**Search for the biaxial strain in the (0001) plane that gives WMoSe2S2 (P-6m2) a target maximum zone-centre phonon frequency without LO shift**

Sought: the biaxial strain in the (0001) plane at which the maximum zone-centre phonon frequency without LO shift of WMoSe2S2 (P-6m2) reaches 423.1 cm⁻¹, within 0.9 cm⁻¹. This is answered by calculations with rev-vdW-DF2 in VASP 6.6.1. Runs are restricted to the settings -3.6, -2.4, -1.2 and 0 %.

The search begins at 0 %, which gives 416.9 cm⁻¹. An extreme setting was used first and produced a result below the target. Only one side of the range is left to search. −2.4 % gave 428.9 cm⁻¹. A straight line through the two latest results meets the target at about −1.2 %. The setting −1.2 % is taken as nearest and gives 423.0 cm⁻¹. The target of 423.1 cm⁻¹ is met within the tolerance. The search is complete after three runs.

The table below lists the runs described above, in the sequence in which they were performed.

```
strain (%)  max. phonon at Γ, no LO shift (cm⁻¹)
0                                          416.9
−2.4                                       428.9
−1.2                                       423.0
```